At which biaxial strain in the (010) plane does the maximum zone-centre phonon frequency without LO shift of Si4Ge3Sn (Pmm2) reach 332 cm⁻¹, within 1 cm⁻¹? This is answered with SevenNet-l3i5 calculations in SevenNet 0.13.0. The available settings are limited to 0, +1.5, +3 and +4.5 %.

At +4.5 % the result is 329 cm⁻¹.

The first run used the setting at one end of the range, and its value came out too low. That leaves only the settings on one side, so +3 % is tried next. It gives 333 cm⁻¹.

This meets the target. Result: +3 %, 333 cm⁻¹, after two runs.